# Selecting among crystals of space group P6/mmm by their Young's moduli

Which of 10 crystals of space group P6/mmm reaches a Young's modulus of 148.8 GPa within 7.0 GPa? I address this with MACE-MPA-0 calculations in MACE, one candidate after another. The formation energy of each candidate is known from earlier calculations and is listed in the table below.

```
candidate,formation energy (eV/atom)
MgGa6Fe6,-0.19
YMn6Si2Ge2Sn2,-0.27
TiCu2,-0.11
GaCo3Ge2,-0.27
LaAg3Si2,-0.12
Al2Mo,-0.14
KGa9Co2,-0.24
CdCo,0.32
Cs2Mg3SeN2,-0.23
HfB2,-1.03
```

In earlier results for crystals of space group P6/mmm, candidates with a higher formation energy mostly showed a lower Young's modulus. I choose the next candidate accordingly.

For the first candidate, TiCu2, the calculation gives 134.8 GPa. The value lies below the target, so I select Al2Mo, with a lower formation energy of -0.14 eV/atom. I find 149.7 GPa. The value agrees with 148.8 GPa within the tolerance, so this crystal is the answer to the search.